There are 10 candidates, all crystals that contain manganese. The goal is a volume per atom of 14.5 Å³, with a tolerance of 0.3 Å³. Calculations use PBE in VASP, one crystal at a time.

For every candidate, the mean atomic mass is already known:

| candidate | structure | mean atomic mass (u) |
|---|---|---|
| MnFe2CoB2 | Cm | 41.20 |
| HfMnIr2B2 | P-62m | 106.58 |
| MnRu2Ge | Heusler | 82.43 |
| Mn3Al3Ir2 | P-6m2 | 78.78 |
| TmMgMnSn2 | P4/nmm | 97.12 |
| Y3Mn6NiC2 | P6_3/mmc | 56.59 |
| NdTmMn5Sn | Cmcm | 88.32 |
| ScMn4Al4Ga4 | I4/mmm | 50.12 |
| Sm2Dy2Mn13C4 | Cmmm | 66.09 |
| V3Mn2CoC | Fd-3m | 47.66 |

For crystals that contain manganese, mean atomic mass and volume per atom tend to rise together. Earlier results show a higher mean atomic mass mostly paired with a larger volume per atom. This steers the choice. First up: Y3Mn6NiC2, with a calculated volume per atom of 14.0 Å³. The value lies below the target. A candidate with a higher mean atomic mass is needed. Sm2Dy2Mn13C4, at 66.09 u, gives 14.4 Å³. This is the crystal sought. The search ends after two runs.